The aim is a mean nearest-neighbour distance of 2.6125 Å for MoTeSe (R3m), with a tolerance of 0.0020 Å. The required biaxial strain in the (0001) plane is located by a series of optB86b-vdW calculations in VASP 6.6.1. The settings considered here are restricted to -2.4, -1.2, 0, +1.2 and +2.4 %.

An initial run is made at 0 % and results in 2.6085 Å. It is known that stretching a crystal usually moves its atoms apart. With the current value too low, the calculation was therefore repeated at +1.2 %, which yielded 2.6169 Å. The search therefore ends without a suitable setting. Although 2.6125 Å is bracketed by the results for 0 % and +1.2 %, neither is close enough. 0 % comes nearest, giving 2.6085 Å. By linear interpolation, the target would be reached at about +0.6 %.